At which biaxial strain in the (0001) plane does the band gap of ZnCdSn2O6 (R3) come to 1.31 eV, within 0.01 eV? We answer this with PBE calculations in GPAW 26.7.0. The structures used here come from a relaxation with PBEsol. Only the following settings can be computed: -0.5, 0, +0.5 and +1 %.

At +0.5 %, the first run yields 1.26 eV. Too low. A single run cannot show the direction. The next run is at +1 %. It yields 1.21 eV. A linear estimate puts the target at about 0.00 %. The closest setting we can use is 0 %. This yields 1.31 eV. The result is close enough to 1.31 eV. No further run is needed.